Matching a given effective hole mass among crystals of space group I-42d

The aim is to find which of 12 crystals of space group I-42d has an effective hole mass of 1.5 mₑ, within 0.1 mₑ. The effective hole mass is calculated for one candidate at a time with r2SCAN in the unnamed code.

Values of minimum direct gap from earlier calculations are available for all candidates and are given below.

| candidate | minimum direct gap (eV) |
|---|---|
| AlAuTe2 | 0.7 |
| AgPN2 | 3.1 |
| MgHgS2 | 1.7 |
| Sc2GeTe | 0.7 |
| NaAlTe2 | 2.9 |
| BePbN2 | 0.5 |
| LiGaTe2 | 2.2 |
| Hf2AlPt2Sb | 1.1 |
| Ti2GaPt2Sb | 0.9 |
| AlAuS2 | 1.3 |
| MgSiN2 | 4.3 |
| AlAuSe2 | 0.6 |

In selecting candidates, use was made of the observation that crystals of space group I-42d with a larger minimum direct gap mostly have a larger effective hole mass, according to earlier results. Starting with AgPN2, the calculated value is 1.3 mₑ. Since the result is too low, MgSiN2 is chosen next for its larger minimum direct gap of 4.3 eV. Its calculated value is 1.5 mₑ. As the result lies within the tolerance, the search ended with this crystal.